### Finding the pressure that gives CoNiMo2Si8 (P2/m) a chosen density

Here we search for one setting. What pressure brings the density of CoNiMo2Si8 (P2/m) to 5.48 g/cm³? We accept any result within 0.02 g/cm³. The runs use MACE 0.3.16 with MACE-MPA-0. The answer must come from the settings we can actually run. Those are 0, 4, 8 and 12 GPa, and only those.

Our starting point is 0 GPa. There the value is 5.23 g/cm³. We are too low at the moment. Recall that pressure raises the density. This points us to 8 GPa, which gives 5.49 g/cm³. That meets the tolerance. No further runs are needed.